Question: which of 15 crystals that contain arsenic reaches a band gap of 2.1 eV, within 0.1 eV? I answer it one calculation at a time, with mBJ in VASP. Structural relaxation was done separately, with PBE. The mean atomic mass is known in advance for all candidates:

```
candidate,mean atomic mass (u)
InBAsP (R3m),57.9
AlGaSbAs (Pmm2),73.3
In3AsP2 (I-4m2),80.2
ZnPbAsP (I2_12_12_1),94.6
Al4As3P (I-42m),45.5
Al2InAs2P (Imm2),58.3
SbAsO5 (C2/c),39.5
AlAsO4 (P3_121),27.7
AlBAsN (P3m1),31.7
KCa4AsO3 (P-6m2),35.8
LiMnAsO4 (I-4),28.7
Ta2PbAs2O9 (I4/mmm),61.6
Al4BiAs3 (P-4m2),67.7
GaBAs2 (P-4m2),57.6
AlGa2InAs4 (Pm),72.6
```

Among crystals that contain arsenic, a higher mean atomic mass has mostly gone with a smaller band gap in earlier results. This guides my choice. I begin with ZnPbAsP and get a band gap of 0.0 eV. Below target. The next choice is Al4BiAs3, with a lower mean atomic mass of 67.7 u, giving 1.1 eV. A straight line through the last two results puts the target at a mean atomic mass of about 43.2 u. Of those left, Al4As3P comes nearest, at 45.5 u. It gives 2.1 eV. This is the crystal I was looking for.